## Matching a required density of states near the Fermi level within crystals that contain lithium

Candidates are taken from 9 crystals that contain lithium and calculated one by one with VASP at the r2SCAN+D3(BJ) level, until one has a density of states near the Fermi level within 0.010 states/eV per atom of 0.051 states/eV per atom. Crystal structures were relaxed with PBE before these calculations.

The following table lists the known mean atomic mass of each candidate.

| candidate | structure | mean atomic mass (u) |
|---|---|---|
| Li2Mg3As2Te | P4/mmm | 45.5 |
| Li2Mg3As2S | P4/mmm | 33.6 |
| LiCdAg2 | Heusler | 83.8 |
| Li2Mg3As2Se | P4/mmm | 39.5 |
| Li4Cd2SnPb | R-3m | 72.3 |
| LiCuH2 | P4/mmm | 18.1 |
| LiLu2ZnIn2 | P-6m2 | 108.6 |
| Li4In2SnPb | R-3m | 72.9 |
| LiGd2ZnIn2 | P-6m2 | 102.7 |

The choice of the next candidate follows a trend seen in earlier results for crystals that contain lithium: a higher mean atomic mass mostly comes with a higher density of states near the Fermi level.

The search starts with LiGd2ZnIn2, which gives 0.502 states/eV per atom. The result exceeds the target. The next choice, Li2Mg3As2Se, has a lower mean atomic mass of 39.5 u and gives 0.180 states/eV per atom. This is too high, so a crystal with a lower mean atomic mass is next: LiCuH2, with 18.1 u. It gives 0.050 states/eV per atom. The crystal sought has been found, after three runs.